# Searching among crystals that contain phosphorus for a prescribed bulk modulus

To identify which of 11 crystals that contain phosphorus reaches a bulk modulus of 72.0 GPa within 4.0 GPa, the bulk modulus is calculated candidate by candidate with LDA as implemented in VASP 6.6.1. As a starting point, the mean nearest-neighbour distance of each candidate, as determined in earlier calculations, is shown below.

```
candidate	structure	mean nearest-neighbour distance (Å)
Al2InP3	P3m1	2.3768
AlP	zinc blende	2.3569
In4Sb3P	P-43m	2.6597
MoP	I4_1md	2.4281
BP	zinc blende	1.9479
B3SbAsP	Imm2	2.0521
Al3PN2	Imm2	1.9628
InP	zinc blende	2.5259
Al5AsP4	R3m	2.3631
Al4GaP5	Imm2	2.3507
GaP	zinc blende	2.3360
```

The choice of candidates was guided by earlier results for crystals that contain phosphorus, according to which those with a larger mean nearest-neighbour distance mostly show a lower bulk modulus.

A value of 89.7 GPa is found for the first candidate, Al4GaP5.

The result lies above the target. Accordingly, MoP, whose mean nearest-neighbour distance of 2.4281 Å is larger, is calculated next and gives 246.8 GPa.

The result for MoP moved away from the target, contrary to the rule of thumb, so the mean nearest-neighbour distance alone does not decide the outcome. The search is nevertheless continued. To lower the result, a crystal with a larger mean nearest-neighbour distance is selected: In4Sb3P (2.6597 Å). Its calculation yields 51.0 GPa.

This result is too low, so a crystal with a smaller mean nearest-neighbour distance is taken next: InP, with a mean nearest-neighbour distance of 2.5259 Å. It gives 71.2 GPa.

This crystal is therefore the one that was sought, and the search was concluded after four runs.